At which strain along [001] under uniaxial stress does the minimum direct gap of Ba2TiSnO6 (Fm-3m) reach 2.85 eV, within 0.01 eV? This section answers the question with PBEsol calculations in Quantum ESPRESSO. The set of allowed settings is limited to -2, -1, 0, +1 and +2 %.

The search begins with a run at 0 %, which gives 2.98 eV.

The result lies too high. One point alone does not show the trend, so we add a run at +1 %, which yields 2.91 eV.

The last two runs define a straight line, which crosses the target at about +1.9 %. At +2 %, the nearest available setting, the result is 2.85 eV.

With 2.85 eV at +2 %, the target is reached, and the search is complete.